Finding the biaxial strain in the (001) plane at which Ti3Mo (Fm-3m) has the required mean nearest-neighbour distance

PBE calculations in GPAW 26.7.0 are used to find at which biaxial strain in the (001) plane the mean nearest-neighbour distance of Ti3Mo (Fm-3m) equals 2.796 Å, within 0.001 Å. Calculations can be carried out only at the following settings: 0, +0.75, +1.5 and +2.25 %.

The first run, at +0.75 %, gives 2.786 Å.
It is known that stretching a crystal usually moves its atoms apart. With the current value too low, the search moves to +2.25 %, and the run returns 2.796 Å.
The search is complete, since this value is within the tolerance.